Calculations with PBE in the unnamed code were run on one candidate at a time to find which of 12 crystals of space group Pmmm that contain oxygen had a volume per atom of 28.2 Å³, within 0.4 Å³.

Values of mean atomic mass, available in advance for all candidates, are listed here.

```
candidate  mean atomic mass (u)
Si4O                       25.7
MgCd3O4                    53.2
InBiO                     113.3
CuSnO                      66.1
MnO                        35.5
KHfO2                      62.4
Si2O                       24.1
Hg2O                      139.1
LaNb2O2                    71.3
SnO3                       41.7
MgCd5O6                    56.9
ZnCd5O6                    60.3
```

Candidates were picked using a trend seen in earlier results for crystals of space group Pmmm that contain oxygen, where those with a higher mean atomic mass mostly showed a larger volume per atom.

For the first candidate, Si4O, the calculated volume per atom was 18.4 Å³. The result was below the target, so the next candidate had a higher mean atomic mass. This was LaNb2O2 (71.3 u), which gave 23.7 Å³. A straight line through the last two results gave about 110.0 u for the mean atomic mass at the target. The candidate left closest to this was InBiO, at 113.3 u, and it gave 28.3 Å³. With a result within the tolerance around the target of 28.2 Å³, this crystal was taken as the match after three runs.